The task is to identify which of 9 crystals that contain tin has a volume per atom of 23.082 Å³, within 0.400 Å³. The volume per atom is calculated with PBEsol in Quantum ESPRESSO, one candidate at a time. The mean atomic mass of each candidate is already known and is listed below.

```
candidate              mean atomic mass (u)
Si3Ge2Sn (P3m1)                       58.04
LiScSn (half-Heusler)                 56.87
SrSnP (P4/nmm)                        79.10
Li2AgSn (F-43m)                       60.12
CdSn4S5 (I4/mmm)                      74.75
BaSnO3 (R-3)                          60.81
Ag2AuSn3 (Fmm2)                      128.14
SnPb4S5 (I4/mmm)                     110.78
SrAl2SnO6 (R32)                       35.63
```

For crystals that contain tin, earlier results indicate that the volume per atom is mostly larger where the mean atomic mass is higher. This trend is used to choose the next candidate.

LiScSn is calculated first. Its volume per atom is 20.240 Å³. This is too low, so a crystal with a higher mean atomic mass is taken next. The choice is SrSnP, with a mean atomic mass of 79.10 u, and it gives 27.640 Å³. A linear estimate from the last two results places the target near a mean atomic mass of 65.41 u. The nearest remaining candidate is BaSnO3, with 60.81 u, which yields 16.100 Å³. The last two results, joined by a straight line, point to a mean atomic mass of about 71.88 u. Calculation for the nearest remaining candidate, CdSn4S5 with 74.75 u, returns 22.936 Å³. This result matches the target within the tolerance, so the crystal is the one being looked for. The search required four runs.